Screening crystals of three elements by density

Which of these 12 crystals of three elements has a density of 7.74 g/cm³, within 0.20 g/cm³? I calculate the density one candidate at a time, with PBE in VASP 6.6.1. Each candidate with its known mean atomic mass:

| candidate | structure | mean atomic mass (u) |
|---|---|---|
| Cd3AgS4 | Pm-3m | 71.67 |
| Na3AlO3 | P6_3/m | 20.56 |
| WSi4B | P4/m | 51.16 |
| LaRhS3 | cubic perovskite | 67.60 |
| Pb4Te3Se | I4/mmm | 161.32 |
| InCu3O3 | P4mm | 50.49 |
| CaDyAs3 | cubic perovskite | 85.47 |
| Ba2NF | P4/mmm | 76.92 |
| Nb2SnSe | Amm2 | 95.87 |
| ZrSnTe4 | F-43m | 120.06 |
| BiCl4F | F-43m | 61.63 |
| Al2BAs2 | P4mm | 42.92 |

Earlier results for crystals of three elements show that those with a higher mean atomic mass mostly have a higher density. I use this to choose candidates.

I start with Na3AlO3. Its density comes out at 2.32 g/cm³.

Too low a result was obtained, and the next candidate, Pb4Te3Se, was picked for its higher mean atomic mass of 161.32 u. Its result is 7.83 g/cm³.

This crystal meets the target. Done after two runs.